The aim is to find the share of Ga replaced by Al for which ZnGa4CdO8 (F-43m) has a band gap of 2.81 eV, to within 0.06 eV. Calculations with PBEsol, carried out in Quantum ESPRESSO 7.5, serve this purpose. Calculations can be performed only at the following settings: 0, 25, 50, 75 and 100 %.

At 50 %, the first run produces a value of 2.53 eV. The value falls short of the target, but one run gives no indication of the direction to take. A second run at 25 % gives 2.27 eV. A straight line fitted to the last two values meets the target at approximately 77 %. The run at 75 %, the setting closest to this estimate, returns 2.82 eV. This value lies within the tolerance, and the search concludes.

The complete set of runs is given in the table below, in chronological order.

```json
[
  {"share replaced (%)": 50, "band gap (eV)": 2.53},
  {"share replaced (%)": 25, "band gap (eV)": 2.27},
  {"share replaced (%)": 75, "band gap (eV)": 2.82}
]
```